I searched for the biaxial strain in the (001) plane at which the band gap of Zn8Te3Se3S2 (Pm) is 1.87 eV, give or take 0.02 eV, using PBE0@PBE in GPAW 26.7.0. The crystal structures were relaxed with PBE before these calculations. For the setting itself, the options are limited to -4.5, -3, -1.5 and 0 %.

At 0 %, the first result was 2.04 eV. After the first result came back too high at an end of the range, the search could only go one way. -1.5 % was next in line and returned 1.98 eV. Going by a straight line through the last two points, about -4.2 % should hit the target. The nearest setting, -4.5 %, gave 1.74 eV. A straight line through the last two runs reaches the target at about -2.9 %. The nearest setting available is -3 %, which gave 1.88 eV. With that, the target of 1.87 eV is met within the tolerance, and the search is done.